For MgGa2SiO6 (P-6m2), the pressure is varied until the mean nearest-neighbour distance reaches 1.8264 Å within 0.0005 Å. All runs use PBE in VASP. The workflow accepts 0, 1.5, 3 and 4.5 GPa as settings and no others.

Starting at 0 GPa, the run returns 1.8373 Å.

The result is too high, and because pressure usually brings the atoms closer together, the search moves to 3 GPa. This run gives 1.8301 Å.

The linear estimate from the last two runs is about 4.5 GPa. The run at 4.5 GPa, the closest available setting, gives 1.8265 Å.

The target of 1.8264 Å is met within the tolerance after three runs.